# Finding a crystal with a given maximum zone-centre phonon frequency without LO shift among crystals of three elements

The aim is to find which of 10 crystals of three elements has a maximum zone-centre phonon frequency without LO shift of 172 cm⁻¹, within 20 cm⁻¹. The maximum zone-centre phonon frequency without LO shift is calculated with PET-MAD-S 1.6 in UPET, one candidate at a time.

The table below gives the volume per atom of each candidate, taken from earlier calculations.

| candidate | structure | volume per atom (Å³) |
|---|---|---|
| Si3GeSn2 | I-4m2 | 25.307 |
| Hf3Ge3N8 | Pm | 14.246 |
| Si5Ge8Sn3 | Pmm2 | 23.981 |
| Ti3SeS2 | Cm | 15.652 |
| BiSbO4 | Cmmm | 14.325 |
| Sr2NF | R-3m | 19.056 |
| NaAg3I4 | P-43m | 37.351 |
| CrW2O9 | Cmmm | 14.183 |
| Al4CuPt | Cmmm | 16.627 |
| Si2Ge3C5 | Cm | 11.411 |

In earlier results for crystals of three elements, candidates with a larger volume per atom have mostly had a lower maximum zone-centre phonon frequency without LO shift. This is used here to narrow the choice.

The first candidate is Si3GeSn2, and its maximum zone-centre phonon frequency without LO shift comes out as 369 cm⁻¹.

Since the last result is too high, NaAg3I4 is chosen next for its larger volume per atom of 37.351 Å³. The calculation gives 160 cm⁻¹.

This crystal is therefore the one that was looked for, and the search ends here.